To pin down the biaxial strain in the (001) plane at which PtSb2 (Pa-3) had a mean nearest-neighbour distance of 2.7259 Å, within 0.0008 Å, a series of PET-OMat-S runs was made in UPET 0.3.1. Only a fixed set of settings was available for the simulations: 0, +1, +2 and +3 %.

The search began at 0 %, which gave 2.7152 Å. The value so far was too low. Since stretching a crystal usually moves its atoms apart, the next run used +1 %, which gave 2.7202 Å. A linear estimate from the last two runs put the target near +2.1 %, so the run was made at +2 %, the closest setting available. It gave 2.7256 Å. The search stopped at +2 %, where the value of 2.7256 Å met the target. It had taken three runs.